I looked for one of 12 crystals that contain selenium with a heat capacity at 300 K of 25.43 J/(K·mol of atoms) within 0.10 J/(K·mol of atoms), calculating the candidates one by one with PET-OMAD-S in UPET. The table below gives the mean nearest-neighbour distance for each candidate, taken from earlier calculations.

```json
[
  {"candidate": "CaSe", "structure": "P6_3/mmc", "mean nearest-neighbour distance (Å)": 2.867},
  {"candidate": "BaSe3", "structure": "P-42_1m", "mean nearest-neighbour distance (Å)": 2.635},
  {"candidate": "Cd2TeSe", "structure": "R3m", "mean nearest-neighbour distance (Å)": 2.679},
  {"candidate": "Zn4Te3Se", "structure": "P-43m", "mean nearest-neighbour distance (Å)": 2.535},
  {"candidate": "Mg3ZnSe4", "structure": "Cm", "mean nearest-neighbour distance (Å)": 2.504},
  {"candidate": "CdPbSe2", "structure": "R-3m", "mean nearest-neighbour distance (Å)": 2.884},
  {"candidate": "LiGaSe2", "structure": "I-42d", "mean nearest-neighbour distance (Å)": 2.440},
  {"candidate": "Zn3HgSe4", "structure": "P-43m", "mean nearest-neighbour distance (Å)": 2.474},
  {"candidate": "Al2CdSe4", "structure": "I-4", "mean nearest-neighbour distance (Å)": 2.439},
  {"candidate": "ZnCd2HgSe4", "structure": "P-4m2", "mean nearest-neighbour distance (Å)": 2.570},
  {"candidate": "Cd2TeSe", "structure": "Cm", "mean nearest-neighbour distance (Å)": 2.692},
  {"candidate": "SnSe", "structure": "rock salt", "mean nearest-neighbour distance (Å)": 2.973}
]
```

Past results for crystals that contain selenium show the mean nearest-neighbour distance and heat capacity at 300 K rising together for the most part, with a larger mean nearest-neighbour distance generally meaning a higher heat capacity at 300 K. That shaped the order of the search.

I started with CaSe, which came out at 24.10 J/(K·mol of atoms).

Since the result is below the target, I picked SnSe, whose mean nearest-neighbour distance is larger, at 2.973 Å. It came out at 25.72 J/(K·mol of atoms).

Fitting a straight line to the last two results gives a mean nearest-neighbour distance of 2.954 Å or so for the target. Among the rest, CdPbSe2 is closest at 2.884 Å, and its value came to 25.55 J/(K·mol of atoms).

No luck, I'm sorry to say. The search is done, and whilst the results and the guiding rule suggest a mean nearest-neighbour distance somewhere from 2.867 Å to 2.884 Å, there isn't an untried candidate within those bounds. Of everything tested, CdPbSe2 came nearest, at 25.55 J/(K·mol of atoms).